Target volume per atom for CdTe (P3_121): search over biaxial strain in the (0001) plane

Task: find the biaxial strain in the (0001) plane at which the volume per atom of CdTe (P3_121) reaches 32.41 Å³, within 0.05 Å³. Each run calculates the volume per atom with MACE-MPA-0 in MACE 0.3.16. Each run must use one of the following settings: -1.5, -0.75, 0, +0.75 and +1.5 %.

The search starts at 0 % with a result of 32.18 Å³. The current value is too low. Since stretching a crystal usually gives it more volume, the next run uses +1.5 %, which gives 32.70 Å³. Drawing a straight line through the last two runs puts the target at about +0.66 %. The run at +0.75 %, nearest to it, gives 32.44 Å³. The result lies within the tolerance of the target, and the search stops after three runs.